Target for GeO2 (rutile): a lattice parameter c of 2.8762 Å, within 0.0010 Å. I vary the pressure and calculate each setting with PBEsol in VASP. I can only run the calculations at 0, 2.5, 5, 7.5 and 10 GPa.

First run at 0 GPa: 2.8869 Å.

The value so far is too high. Since pressure usually shortens the lattice parameters, I moved to 5 GPa, which gives 2.8767 Å. Done: 5 GPa gives 2.8767 Å, close enough to 2.8762 Å. Total: two runs.